Candidates are 13 crystals of space group I-4. Want band gap at 5.4 eV, within 0.3 eV. rSCAN in VASP, one at a time.

Each candidate already has a calculated volume per atom. The values are below.

```
candidate   volume per atom (Å³)
CaMgPb2P4                  28.61
BSbO4                      13.11
SnSiO4                     17.84
SiGeO4                     15.37
AlGaCu2Se4                 21.70
Si4Ge5Sn                   22.68
TiSiO4                     20.47
BPO4                       10.47
BNO4                        7.99
BAsO4                      11.44
Ge5SnPb4                   31.56
SiPbO4                     17.82
BaW2PbO8                   15.72
```

We pick using a trend seen before in crystals of space group I-4. Those with a larger volume per atom mostly have a smaller band gap. The trend is not assumed beyond crystals of space group I-4.

First candidate: SnSiO4. Band gap: 4.0 eV. Under target, so smaller volume per atom next. Candidate BSbO4, volume per atom 13.11 Å³. Result: 3.4 eV. BSbO4 moved away from the target, against the rule of thumb. So volume per atom is not all that counts. Search continues. Under target, so smaller volume per atom next. Candidate BNO4, volume per atom 7.99 Å³. Result: 7.1 eV. From the last two results, a straight line points to a volume per atom of about 10.34 Å³. Ran BPO4 (10.47 Å³): 8.3 eV. Wrong direction with BPO4, despite its volume per atom. Keep searching. Over target, so larger volume per atom next. Candidate BAsO4, volume per atom 11.44 Å³. Result: 5.4 eV. That matches the target of 5.4 eV. This is the crystal we looked for.